Locating the pressure at which Al2CoRu (P4/mmm) attains a given lattice parameter c

The pressure at which the lattice parameter c of Al2CoRu (P4/mmm) attains 5.7857 Å, within 0.0040 Å, was located by means of r2SCAN calculations in VASP. Runs are available at 0, 3, 6 and 9 GPa and at no other settings.

The first calculation, at 0 GPa, gave 5.8082 Å.

It is known that pressure usually shortens the lattice parameters. With the current value too high, the search moved to 3 GPa, where the result was 5.7831 Å. With this value inside the tolerance, the search was concluded.